## Finding the biaxial strain in the (110) plane at which VAlFe2 (Heusler) reaches a target maximum zone-centre phonon frequency without LO shift

Which biaxial strain in the (110) plane gives VAlFe2 (Heusler) a maximum zone-centre phonon frequency without LO shift of 396.97 cm⁻¹, allowing 0.80 cm⁻¹? The answer comes from calculations with WC, run in SIESTA. Runs can only be done at -2, -1, 0, +1 and +2 %. Nothing in between is available.

A first run at +2 % gives a value of 393.42 cm⁻¹. Run 1 was at an end of the available range. The value was too low. The search continues on the one remaining side. Setting +1 % gives 394.62 cm⁻¹. A straight line through the two latest runs crosses the target at about −1.0 %. The run at −1 %, nearest to this, gives 404.84 cm⁻¹. Between −1 % and +1 % the value crosses the target, so 0 % is tried next, giving 396.59 cm⁻¹. This lies within the tolerance, and the search ends. Interpolation puts the setting for exactly 396.97 cm⁻¹ at roughly −0.05 %.